This section searches 9 crystals of space group I-4m2 for one with an elastic constant C13 of 42.3 GPa. A deviation of 4.0 GPa is allowed. Each candidate is calculated separately with SevenNet-l3i5 in SevenNet.

Earlier calculations provide the mean nearest-neighbour distance of all candidates. These values are listed below.

```
candidate	mean nearest-neighbour distance (Å)
In3AsP2	2.60
AlGa2As3	2.49
AlGa2P3	2.38
Cd2HgSe2S	2.64
AlGa2Sb3	2.68
LaTa2CuO7	2.04
TiIrO4	1.98
AlGa2N3	1.94
ZrNbSi2O8	1.72
```

The choice of candidate follows earlier results. For crystals of space group I-4m2, the elastic constant C13 mostly falls as the mean nearest-neighbour distance rises. First, ZrNbSi2O8 is calculated. The result is 151.1 GPa. The value lies above the target. A crystal with a larger mean nearest-neighbour distance is therefore next. This is In3AsP2, at 2.60 Å. The result is 39.5 GPa. This crystal meets the target. No further candidates need to be checked.